Data on Cr (bcc): heat capacity at 300 K versus share of Cr replaced by Mo

At which share of Cr replaced by Mo does the heat capacity at 300 K of Cr (bcc) come to 22.5 J/(K·mol of atoms), within 0.1 J/(K·mol of atoms)? The question was answered with PBEsol calculations carried out in VASP. Runs are available at 0, 25, 50, 75 and 100 % and at no other settings, which means the setting in question can only be one of these.

Starting at 25 %, the calculation gives 23.0 J/(K·mol of atoms). This is too high, and since one run alone does not show which way to go, a second run is made at 75 %, giving 23.6 J/(K·mol of atoms). Since the result moved away from the target, the search turns to the other side, at 0 %, where the value is 22.5 J/(K·mol of atoms). That is close enough to 22.5 J/(K·mol of atoms) to fall within the tolerance, and no further runs were needed.